The question is which biaxial strain in the (001) plane gives Mo4Te2Se3S3 (Pm) a mean nearest-neighbour distance of 2.468 Å, to within 0.001 Å. I answered it with PBE+D3(BJ) calculations in VASP. Runs are only available at -3, -2, -1 and 0 %.

First run at 0 %, result 2.485 Å. The value is too high, and since stretching a crystal usually moves its atoms apart, the next run uses -1 %. It gives 2.479 Å. The last two runs, joined by a straight line, put the target near -2.8 %. The closest available, -3 %, gives 2.468 Å. That meets the target of 2.468 Å within the tolerance, so no further runs are needed.

The runs described above, in order:

```
strain (%)  mean nearest-neighbour distance (Å)
0                                         2.485
-1                                        2.479
-3                                        2.468
```